The question here is the shear strain between [001] and [110] at which CdTe (zinc blende) attains a mean nearest-neighbour distance of 2.798 Å, within 0.002 Å, and it is answered by calculations with Stillinger-Weber in LAMMPS. Runs could be performed at 0, +1.5, +3 and +4.5 % and at no other settings.

To begin with, a run at 0 % gives 2.817 Å. With the first run placed at the extreme end of the range and its result too high, the search could only move in one direction. +3 % was therefore tried next, giving 2.801 Å.

Going further in the same direction, a run at +4.5 % gives 2.793 Å. No setting met the target. The neighbouring settings +3 % and +4.5 % bracket the target of 2.798 Å, but neither result falls within the tolerance. The closer of the two is +3 %, with 2.801 Å, and a straight line between the two results reaches the target at about +3.6 %.